Among 14 crystals of space group P2_1/m, one with a volume per atom of 13.6 Å³, within 0.5 Å³, was sought by calculating candidates in sequence with the unnamed plane-wave code and PBEsol.

For all candidates the mean atomic mass is known beforehand, as shown here.

\begin{tabular}{lr}
\hline
candidate & mean atomic mass (u) \\
\hline
Mg2ZnO3 & 27.00 \\
SrSeO3 & 42.92 \\
Al2Cu & 39.17 \\
Ba2ZnAsN & 85.79 \\
Hf2GeN4 & 69.38 \\
HfVSi2 & 71.40 \\
NiCu2Ag & 73.41 \\
PbSeO3 & 66.83 \\
SiGe & 50.36 \\
Ti2SiGe & 49.11 \\
MgSnO2 & 43.75 \\
Sb4SeS5 & 72.63 \\
Al2Ni & 37.55 \\
SiSn2Pb & 118.18 \\
\hline
\end{tabular}

Earlier results for crystals of space group P2_1/m show that those with a higher mean atomic mass mostly have a larger volume per atom, and I used this to guide the choice.

A first calculation for SrSeO3 gave 15.0 Å³. As the result was above the target, the next candidate needed a lower mean atomic mass. Al2Ni, with 37.55 u, gave 13.3 Å³. That places the crystal within the tolerance, and the search among the candidates ended there.